In this exercise, we look for the strain along [001] under uniaxial stress at which Zr3Hf3N4 (C2/m) has a transverse strain of -0.518 %, to within 0.070 %. The calculations use PET-OMAD-S in UPET 0.3.1. In this exercise, calculations are limited to -3, -1.5, +1.5 and +3 %.

At +3 %, the first calculation gives -0.711 %. So far the value is too low. Since a crystal that is stretched in one direction usually shrinks across it, the next run uses -1.5 %, which gives 0.385 %. Since the results at -1.5 % and +3 % bracket the target, we try +1.5 %, which lies between them, and get -0.369 %. No setting reaches the target. The neighbouring settings +1.5 % and +3 % give results on either side of -0.518 %, but neither is within the tolerance. The closest is +1.5 %, with -0.369 %. A straight line between the two results reaches -0.518 % at about +2.2 %.